**Setting the volume per atom of TaNb (P4/nmm) by varying the biaxial strain in the (001) plane**

We determine the biaxial strain in the (001) plane at which TaNb (P4/nmm) has a volume per atom of 18.058 Å³. The tolerance is 0.020 Å³. Calculations use PBE as implemented in VASP 6.6.1. Calculations are available only at -3, -2, -1 and 0 %.

Our first run uses -3 % and returns 17.738 Å³.

The result to date is too low. The next step follows from the fact that stretching a crystal usually gives it more volume. Setting -1 % gives 18.054 Å³. The search is complete after two runs, as this result lies within the tolerance.